I wanted to find the biaxial strain in the (001) plane at which CuAuPd4Sn2 (Pmmm) had a density of states near the Fermi level of 0.563 states/eV per atom, to within 0.004 states/eV per atom, and ran PBEsol calculations in VASP 6.6.1 to find it. Runs were possible at -4.5, -3, -1.5 and 0 % and at no other settings.

I started at 0 %, which gave 0.579 states/eV per atom. The result from the first run, made at an end setting, was too high. Because no setting existed past that end, the search could only continue in one direction, and -1.5 % gave 0.560 states/eV per atom.

With that run inside the tolerance, the search was complete after two runs. For exactly 0.563 states/eV per atom, interpolating between the runs gave a setting of about -1.26 %.